Calculations with r2SCAN in VASP 6.6.1 are used to determine the biaxial strain in the (0001) plane at which Zn3CdSeS3 (R3m) reaches a minimum direct gap of 1.761 eV, allowing a deviation of 0.020 eV. The calculations start from crystal structures that had already been relaxed with PBEsol. Calculations are available only at 0, +1, +2 and +3 %, so the answer can be given only in terms of these settings.

The first setting tried is 0 %, which gives 2.072 eV. With the first run at one end of the range producing a value that was too high, only settings lying on one side were left to examine. Of these, +1 % came next, and the result was 1.962 eV. A linear estimate from the two latest runs gives about +2.8 % for the target, and the nearest available setting, +3 %, produces 1.748 eV. The result is thus within the tolerance, which concludes the search after three runs.